Search over biaxial strain in the (001) plane for the target density of states near the Fermi level of TiCrBr2O2 (Pmm2)

This search looks for the biaxial strain in the (001) plane at which the density of states near the Fermi level of TiCrBr2O2 (Pmm2) comes to 0.575 states/eV per atom, within 0.005 states/eV per atom, using rVV10 in the unnamed code. For this question, the workflow performs runs at -3, -2, -1 and 0 % and at no intermediate setting.

Starting at 0 %, the calculation gives 0.677 states/eV per atom. An extreme setting gives the first value, and that value is too high. The search therefore continues on the one remaining side with −1 %, which returns 0.638 states/eV per atom. A straight line through the last two runs reaches the target at about −2.6 %. The nearest available setting is −3 %, which gives 0.578 states/eV per atom. That is within the tolerance, which ends the search after three runs.